# Elastic constant C44 of crystals that contain potassium: search for a target value

Calculations with SevenNet-l3i5 in SevenNet determine the elastic constant C44 of 8 crystals that contain potassium, one at a time, until one comes to 14.46 GPa, within 1.00 GPa. Below is the formation energy of each candidate, taken from earlier calculations.

```
candidate                 formation energy (eV/atom)
K2CaF4 (I4/mmm)                                −3.27
KCuCl2 (P4/mmm)                                −0.91
KN3 (R-3m)                                     −0.22
K2TaNbS6 (P4/mmm)                              −0.96
KGdSeO (R3m)                                   −2.14
K3SbO3 (I-43m)                                 −1.55
KMgF3 (cubic perovskite)                       −3.33
KLaZr2O6 (P4/mmm)                              −3.13
```

Earlier results for crystals that contain potassium show that those with a higher formation energy mostly have a lower elastic constant C44. This trend guided the choice of candidates.

KMgF3 comes first and gives an elastic constant C44 of 42.99 GPa. The result exceeds the target. K3SbO3, whose formation energy is higher at −1.55 eV/atom, follows and gives 12.01 GPa. The target lies above this value, so KGdSeO, at a lower formation energy of −2.14 eV/atom, is calculated next: 16.66 GPa. Closest result: KGdSeO, with 16.66 GPa. According to the results and the search rule, the wanted formation energy lies between −2.14 eV/atom and −1.55 eV/atom. None of the untried candidates has a value there.